Among 17 crystals of three elements, one is to be found whose refractive index equals 3.5 within a tolerance of 0.1. The candidates are calculated one after another, with r2SCAN+D3(BJ)-ATM in the unnamed plane-wave code.

Earlier calculations give the minimum direct gap of the candidates, which is tabulated below.

```json
[
  {"candidate": "YCuO2 (R-3m)", "minimum direct gap (eV)": 2.95},
  {"candidate": "KBrO3 (R3m)", "minimum direct gap (eV)": 4.12},
  {"candidate": "SrTiO3 (P4mm)", "minimum direct gap (eV)": 2.71},
  {"candidate": "YCuO2 (P6_3/mmc)", "minimum direct gap (eV)": 3.02},
  {"candidate": "MgCO3 (R-3c)", "minimum direct gap (eV)": 6.43},
  {"candidate": "BaSrTe2 (R-3m)", "minimum direct gap (eV)": 2.55},
  {"candidate": "WMoSe4 (P-6m2)", "minimum direct gap (eV)": 1.35},
  {"candidate": "WMoS4 (P-6m2)", "minimum direct gap (eV)": 1.57},
  {"candidate": "GaCuO2 (R-3m)", "minimum direct gap (eV)": 2.23},
  {"candidate": "KMgF3 (cubic perovskite)", "minimum direct gap (eV)": 8.69},
  {"candidate": "TiSiO4 (I-4m2)", "minimum direct gap (eV)": 2.83},
  {"candidate": "RbScO2 (P6_3/mmc)", "minimum direct gap (eV)": 1.78},
  {"candidate": "LaLuSe3 (Pnma)", "minimum direct gap (eV)": 2.19},
  {"candidate": "Au2IBr (I4_1md)", "minimum direct gap (eV)": 2.45},
  {"candidate": "CsTaO3 (cubic perovskite)", "minimum direct gap (eV)": 2.27},
  {"candidate": "CuScO2 (P6_3/mmc)", "minimum direct gap (eV)": 2.57},
  {"candidate": "ZnSnO3 (R3c)", "minimum direct gap (eV)": 2.05}
]
```

Earlier results for crystals of three elements show that those with a larger minimum direct gap mostly have a lower refractive index. This is used to guide the choice of the next candidate.

The first candidate chosen is MgCO3. Its refractive index is calculated as 1.6.

Since the result falls short of the target, the next candidate should have a smaller minimum direct gap. WMoS4 is chosen (1.57 eV), and 3.3 is obtained.

As the result is too low, WMoSe4 is taken next, its minimum direct gap of 1.35 eV being smaller. The calculation gives 3.5.

The crystal sought has thus been found, after three runs.